TiCu (P4/nmm): pressure needed for a given mean nearest-neighbour distance

For TiCu (P4/nmm), the question is which pressure gives a mean nearest-neighbour distance of 2.565 Å within 0.003 Å. Each run is a PET-OMAD-S calculation in UPET. The answer is limited to the computed settings, which are 0, 3, 6 and 12 GPa.

Starting at 12 GPa, the run gives 2.502 Å.

The last result is too low. As pressure usually brings the atoms closer together, the next candidate is 3 GPa, whose run gives 2.547 Å.

A straight line through the last two runs reaches the target at about -0.6 GPa. The nearest available setting, 0 GPa, gives 2.565 Å.

This is within the tolerance of the target, and the search ends after three runs.